### Screening crystals that contain caesium by band gap

Which of 11 crystals that contain caesium has a band gap of 5.511 eV, to within 0.100 eV? The band gap is calculated for one candidate at a time, with HSE06@PBE in GPAW 26.7.0. The crystal structures had been relaxed with r2SCAN before these calculations were carried out. For every candidate, the mean atomic mass is already known and is given in the following table.

| candidate | structure | mean atomic mass (u) |
|---|---|---|
| Cs2Pb2Br3Cl3 | Fmmm | 102.63 |
| Cs3RbLi2In2Cl12 | R3m | 57.66 |
| Cs3As2I9 | P-3m1 | 120.76 |
| Cs2K3AgTeO2 | P-4m2 | 72.29 |
| Cs2SnCl6 | Fm-3m | 66.36 |
| CsAu3Te2 | P-3m1 | 163.17 |
| CsBrO3 | R3m | 52.16 |
| Cs2InAgCl2F4 | I4/mmm | 63.54 |
| Cs2SnPbBr6 | P4/mmm | 107.12 |
| Cs2AlGaS4 | C2 | 61.35 |
| Cs3P2Br7Cl2 | Cm | 77.92 |

Previous work on crystals that contain caesium shows that a higher mean atomic mass mostly comes with a smaller band gap, which gives us a sensible order in which to try the candidates.

First, Cs2SnPbBr6 is calculated, giving a band gap of 1.448 eV.

To bring the value up, we pick a crystal with a lower mean atomic mass: CsBrO3, at 52.16 u. This gives 5.502 eV.

That matches the target of 5.511 eV within the tolerance, and the search is complete after two runs.